At which pressure does Mg2TiO4 (spinel) have a band gap of 4.609 eV, within 0.005 eV? The calculations below, done with PBEsol in the unnamed plane-wave code, answer this. The setup allows runs at 0, 2.5, 5, 7.5 and 10 GPa and at no other settings.

I started at 0 GPa, which gives 4.549 eV. With the first run at the limit of the range giving a value that was too low, every remaining setting lies on one side of it. Next in line was 2.5 GPa, which gave 4.580 eV.

Drawing a straight line through the last two results puts the target near 4.8 GPa. I ran the nearest setting, 5 GPa, and got 4.607 eV. The result is within the tolerance. The search is finished after three runs.